## Searching crystals of space group I-4m2 for the desired maximum zone-centre phonon frequency without LO shift

Among 10 crystals of space group I-4m2, the one with a maximum zone-centre phonon frequency without LO shift of 151.29 cm⁻¹, within 30.00 cm⁻¹, was sought by calculating one candidate after another with PBE in VASP 6.6.1. Previous calculations supply the mean nearest-neighbour distance for all candidates, listed in the table that follows.

\begin{tabular}{lr}
\hline
candidate & mean nearest-neighbour distance (Å) \\
\hline
TiSnO4 & 2.004 \\
RbCd2AsSe & 2.791 \\
Cd3Hg2Te4Se & 2.823 \\
RbCd2AsTe & 2.892 \\
Si4GeC5 & 1.908 \\
ZrGeO4 & 1.952 \\
MgZn2SeS2 & 2.411 \\
Mg5Te2SeS2 & 2.599 \\
RbCd2AsS & 2.702 \\
Hf2SiPbO8 & 1.893 \\
\hline
\end{tabular}

Since earlier results for crystals of space group I-4m2 mostly pair a larger mean nearest-neighbour distance with a lower maximum zone-centre phonon frequency without LO shift, candidates were chosen with this in mind. The first candidate is RbCd2AsS, whose maximum zone-centre phonon frequency without LO shift comes out as 284.50 cm⁻¹. The value is too high, which points to a crystal with a larger mean nearest-neighbour distance, and RbCd2AsTe, whose mean nearest-neighbour distance is 2.892 Å, yields 171.01 cm⁻¹. This is the crystal the search was looking for, so no further candidates were examined.